Among 13 crystals that contain phosphorus, the aim is one with a Fermi velocity of 3.14 ×10⁵ m/s, give or take 0.30 ×10⁵ m/s. The Fermi velocity is calculated with PBE+D3 in CP2K for one candidate after another. For every candidate, the volume per atom is known from previous calculations:

```
candidate         volume per atom (Å³)
BP (NiAs type)                    10.1
MgCuPI (P4/mmm)                   21.0
GaAlP2 (P4/mmm)                   16.5
Ag2PSe (R-3m)                     18.8
CuPS2 (Amm2)                      15.7
Lu2BiP (R-3m)                     24.6
AlInBiP (P3m1)                    28.8
MgCuPBr (P4/mmm)                  18.8
MgCuPCl (P4/mmm)                  17.6
CdSnAsP (R3m)                     27.7
Ca2P (R-3m)                       33.9
AlBSbP (Pmm2)                     19.1
BP (rock salt)                     9.8
```

A useful pattern holds for crystals that contain phosphorus in earlier results: a larger volume per atom mostly comes with a lower Fermi velocity.

Starting with MgCuPCl, the calculation gives 3.92 ×10⁵ m/s. Since the value is above the target, AlBSbP follows, its volume per atom of 19.1 Å³ being larger. It returns 6.04 ×10⁵ m/s. The rule of thumb fails for AlBSbP, whose result moves away from the target. Something besides volume per atom matters, so more candidates follow. Since the value is above the target, CdSnAsP follows, its volume per atom of 27.7 Å³ being larger. It returns 3.59 ×10⁵ m/s. A straight line through the last two results puts the target at a volume per atom of about 29.3 Å³. Of the candidates left, AlInBiP comes nearest (28.8 Å³), and it gives 3.57 ×10⁵ m/s. Too high, then. Next is Ca2P, whose volume per atom of 33.9 Å³ is larger, and it yields 2.93 ×10⁵ m/s. That matches the target of 3.14 ×10⁵ m/s, so this crystal is the one sought.